### The surface energy of TaMoC2 (P-6m2) and the thickness of a film with (11-20) faces that delivers it

Calculations with r2SCAN, run in VASP, are used to find the thickness of a film with (11-20) faces that brings the surface energy of TaMoC2 (P-6m2) to 3.12 J/m², allowing 0.01 J/m² either way. The calculations can only be run at a fixed set of settings, however: 4.4, 5.9, 7.4 and 8.9 Å.

The opening run is made at 4.4 Å and returns 3.17 J/m².

The search began at an extreme setting, and the result came out too high. That leaves settings on one side only. Trying 7.4 Å next gives 3.09 J/m².

Since the results at 4.4 Å and 7.4 Å bracket the target, we try 5.9 Å, which sits between them, and obtain 3.11 J/m².

The result is within the tolerance, so the search finishes after three runs.